# Searching crystals of space group P3m1 for a wanted density of states near the Fermi level

The question is which of 13 crystals of space group P3m1 has a density of states near the Fermi level of 0.480 states/eV per atom, within 0.030 states/eV per atom. It is answered by calculating the density of states near the Fermi level of the candidates one by one, with LAK in VASP. Before these calculations, the crystal structures had been relaxed with r2SCAN+rVV10. The following table lists the mean atomic mass of each candidate, which is already known.

| candidate | mean atomic mass (u) |
|---|---|
| Re2TeSe3 | 123 |
| Ga2InSbN2 | 67 |
| TaPt2Te3Se3 | 132 |
| ZrWSe2S2 | 83 |
| HfWSe2S2 | 97 |
| PtTeO | 113 |
| TiWSe2S2 | 76 |
| TaNbTe3S | 115 |
| VWSe2S2 | 76 |
| Ga2BSbN2 | 50 |
| HfNbTe3S | 114 |
| NbWTe3S | 115 |
| Sn2TeSe3 | 100 |

The choice of candidates can be guided by earlier results for crystals of space group P3m1. In those, the density of states near the Fermi level was mostly higher when the mean atomic mass was higher.

The calculation is first made for ZrWSe2S2, giving 0.290 states/eV per atom.

A higher mean atomic mass should bring the value up, so Sn2TeSe3 is chosen, with 100 u. Its result is 0.477 states/eV per atom.

With this crystal the target is reached, so no further candidates need to be calculated.